The aim is to find the biaxial strain in the (0001) plane at which MgZnO2 (R3m) has a minimum direct gap of 3.309 eV, within 0.006 eV. The minimum direct gap is calculated with HSE06@PBE in GPAW. Before these calculations, all structures had been relaxed with PBE. The settings at which a run can be performed are 0, +1, +2 and +3 %, and no intermediate values are available.

The first run, at 0 %, gives 3.342 eV.

The first run used the outermost setting and gave a value that is too high. Only settings on one side remain, so the next run uses +1 %. It gives 3.305 eV.

The value is within the tolerance. The search ends.